Here we search 10 crystals of space group I-42m that contain arsenic for one with a bulk modulus of 60 GPa, accepting a deviation of 1 GPa. The calculations, made one candidate at a time, use PBEsol in VASP 6.6.1. Earlier calculations have already given the mean nearest-neighbour distance of every candidate. These values are collected in the following table.

| candidate | mean nearest-neighbour distance (Å) |
|---|---|
| AlIn3As4 | 2.531 |
| In2CdSiAs4 | 2.470 |
| Na4MgZn3As4 | 2.728 |
| In4SbAsP2 | 2.611 |
| Ga2CdSiAs4 | 2.421 |
| Al4As3P | 2.410 |
| Ga4SbAs2P | 2.421 |
| ZnGa2SiAs4 | 2.400 |
| In4AsP3 | 2.557 |
| In2CdSnAs4 | 2.629 |

Within crystals of space group I-42m that contain arsenic, earlier results show that the bulk modulus is mostly lower when the mean nearest-neighbour distance is larger. This observation guides the choice that follows. For the first run we choose Ga2CdSiAs4, and obtain 68 GPa. Because this is too high, the next run is for AlIn3As4, a crystal with a larger mean nearest-neighbour distance (2.531 Å). It yields 60 GPa. This crystal therefore meets the target of 60 GPa, and the search is complete. It took two runs.